Share of Zn replaced by Cd needed for a chosen transverse speed of sound in ZnO (wurtzite)

Target: a transverse speed of sound of 2.322 km/s for ZnO (wurtzite), within 0.050 km/s. I vary the share of Zn replaced by Cd and calculate with CHGNet 0.3.0, using the chgnet package. The available settings are 0, 33.3, 50, 83.3 and 100 %, and nothing in between.

I start at 0 %. It gives 2.435 km/s. I started at one end of the available settings and the value was too high. Every remaining setting lies on one side. With 50 % the value is 2.035 km/s.

Bracketed by 0 % and 50 %. I try 33.3 %, which lies between, and get 2.160 km/s. No setting meets the tolerance. The target lies between the results of 0 % and 33.3 %, but neither is close enough. The closer one is 0 %, with 2.435 km/s. A straight line between the two results reaches 2.322 km/s at about 14 %.

The table lists every run so far, in the order of execution.

```
share replaced (%)  transverse speed of sound (km/s)
0                                              2.435
50                                             2.035
33.3                                           2.160
```